Matching the density of states near the Fermi level of TaNbAl6 (C2/m) to a target value through the thickness of a film with (010) faces

The aim is a density of states near the Fermi level of 0.38 states/eV per atom for TaNbAl6 (C2/m), within 0.02 states/eV per atom. The thickness of a film with (010) faces required is searched for with r2SCAN in the unnamed plane-wave code. Calculations are available for 3.8, 5.7, 7.7 and 9.6 Å only.

The search is started at 5.7 Å, which gives 0.53 states/eV per atom. With the value too high and only one run available, the direction is unknown. A second run is therefore made at 3.8 Å, giving 0.72 states/eV per atom. The direction was wrong, so the setting is changed to 7.7 Å, on the opposite side. At 7.7 Å, 0.52 states/eV per atom is obtained. The last step went the right way but not far enough, so 9.6 Å, further on, is tried next. It gives 0.38 states/eV per atom. This is within the tolerance, and the search is ended.